A search among germanium-doped crystals for a crystal with a given maximum gap near the Fermi level

This protocol describes a search through 10 germanium-doped crystals for a maximum gap near the Fermi level of 0.82 eV, within 0.08 eV. The candidates are calculated one by one with the unnamed code at the PBEsol level.

The following table gives, for each candidate, the distance to the site's neighbours as found in earlier calculations.

| candidate | crystal structure | defect | mean distance to neighbours (Å) |
|---|---|---|---|
| ZnSnO3 | R-3 | Ge-doped, cell of 40 atoms | 2.2279 |
| Ga2Ag2TeS3 | C2 | Ge-doped, cell of 32 atoms | 2.4790 |
| Al4Ga3AsP6 | R3m | Ge-doped, cell of 42 atoms | 2.3949 |
| AlAgTe2 | I-42d | Ge-doped, cell of 32 atoms | 2.4910 |
| Zn2PN3 | Cmc2_1 | Ge-doped, cell of 36 atoms | 1.8428 |
| Ga5As4P | Cm | Ge-doped, cell of 50 atoms | 2.4047 |
| In2S3 | R-3c | Ge-doped, cell of 30 atoms | 2.6892 |
| BeSiN2 | Pna2_1 | Ge-doped, cell of 32 atoms | 1.8426 |
| ZnS | P6_3mc | Ge-doped, cell of 36 atoms | 2.5573 |
| SnO2 | Pa-3 | Ge-doped, cell of 48 atoms | 1.9536 |

The choice is guided by earlier results for germanium-doped crystals. In those, crystals with a larger distance to the site's neighbours mostly show a smaller maximum gap near the Fermi level.

We begin with Ge-doped Zn2PN3. Result: 2.50 eV. The result is above the target. We therefore choose a candidate with a larger distance to the site's neighbours, namely Ge-doped ZnSnO3 (2.2279 Å), and obtain 0.84 eV. The search is complete: this is the crystal we were after, found after two runs.